The goal is a density of 6.46 g/cm³ for ZrO2 (fluorite), within 0.04 g/cm³. We change the pressure and calculate the density with PBE, using the unnamed plane-wave code. The available settings are -2, -1, 0, 0.9, 2.1, 4.5, 9, 15, 22.5 and 30 GPa. No other values can be used.

First we calculate at 4.5 GPa. This gives 6.23 g/cm³. So far the result is too low. We use a known fact here: pressure raises the density. This points to 15 GPa, which gives 6.47 g/cm³. This lies within the tolerance. The search took two runs.